For NaH (rock salt), we looked for the biaxial strain in the (001) plane at which the birefringence was 0.0090, give or take 0.0009. We ran PBEsol in Quantum ESPRESSO 7.5 at one setting after another. We could only run calculations at -1, -0.5, 0, +0.5 and +1 %, so we limited the search to these settings.

We started at +0.5 % and got -0.0044. We were below the target and did not yet know the direction, so we tested +1 %. The result was -0.0086. From the last two points, a straight line gave about -1.10 % for the target. The nearest available setting was -1 %. It gave 0.0091. This was within the tolerance, so the search stopped here.